**Searching among crystals of three elements for a given band gap**

Task: among 12 crystals of three elements, find one with a band gap of 2.90 eV ± 0.20 eV. Each candidate is calculated separately with PBE0 in the unnamed code. Before the property calculations, each structure was relaxed with PBE+D3(BJ). The mean atomic mass of each candidate is already known:

```json
[
  {"candidate": "GeSnF8 (C2/m)", "mean atomic mass (u)": 34.3},
  {"candidate": "SiSnS4 (P-4m2)", "mean atomic mass (u)": 45.8},
  {"candidate": "GePbF8 (C2/m)", "mean atomic mass (u)": 43.2},
  {"candidate": "In2SeS (R3m)", "mean atomic mass (u)": 85.2},
  {"candidate": "WMo3Se8 (P-6m2)", "mean atomic mass (u)": 92.0},
  {"candidate": "MgCdCl4 (C2/m)", "mean atomic mass (u)": 46.4},
  {"candidate": "In4SeS3 (R3m)", "mean atomic mass (u)": 79.3},
  {"candidate": "ZrPtSe4 (P2/m)", "mean atomic mass (u)": 100.4},
  {"candidate": "VBrCl (Cm)", "mean atomic mass (u)": 55.4},
  {"candidate": "W2Te3Se (P3m1)", "mean atomic mass (u)": 138.2},
  {"candidate": "Cu2WS4 (P-42m)", "mean atomic mass (u)": 62.7},
  {"candidate": "CrMoO6 (Pm)", "mean atomic mass (u)": 30.5}
]
```

Among crystals of three elements, a higher mean atomic mass has mostly gone with a smaller band gap in earlier results, and the search uses this. The calculation for MgCdCl4, the first candidate, yields 6.07 eV. The result is above the target. We move to a higher mean atomic mass and take ZrPtSe4 (100.4 u), which gives 0.97 eV. Linear estimate: mean atomic mass ≈ 80.0 u. Closest remaining candidate: In4SeS3, at 79.3 u. Result: 1.93 eV. From the last two results, a linear estimate puts the target near a mean atomic mass of 58.0 u. The next candidate is therefore VBrCl, with 55.4 u. It gives 4.76 eV. A straight line through the last two results gives a target mean atomic mass of about 71.1 u. Cu2WS4, at 62.7 u, is the closest one left and yields 2.85 eV. It meets the target 2.90 eV, and the search ends with this crystal.